Tuning the mean nearest-neighbour distance of ZrSiC2 (R3m) through the strain along [0001] under uniaxial stress

The aim of this part of the work was to locate the strain along [0001] under uniaxial stress for which the mean nearest-neighbour distance of ZrSiC2 (R3m) equals 1.969 Å within a tolerance of 0.001 Å. The calculations were carried out with LDA in CP2K 2026.2. Since runs are possible only at 0, +0.75, +1.5 and +2.25 %, the answer is restricted to these values.

An initial calculation at 0 % yields 1.954 Å. It is known that stretching a crystal usually moves its atoms apart. As the current result was too low, this pointed to +0.75 % as the next setting, and the run there gave 1.958 Å. The straight line defined by the last two results crosses the target at approximately +2.81 %, so the next run was made at +2.25 %, the nearest available setting. It yields 1.969 Å. The result is thus within the tolerance, and the search concluded after three runs in total.